Which share of Ni replaced by Au gives NiSi (P2_13) the wanted lattice parameter a

The task was to set the share of Ni replaced by Au so that NiSi (P2_13) had a lattice parameter a of 4.4648 Å, within 0.0100 Å. Calculations with PBEsol in VASP answered it. The available settings were 0, 6.25, 12.5 and 25 %. No others could be used.

First we tried 25 %. That gave 4.6662 Å.

The first run had used the setting at one end of the range. Its result was too high. Only settings on one side were left. The next was 12.5 %. It gave 4.5598 Å.

Fitting a straight line to the last two points gave about 1.3 %. At 0 %, the nearest available setting, the value was 4.4691 Å.

This lay within the tolerance of the target, so we stopped.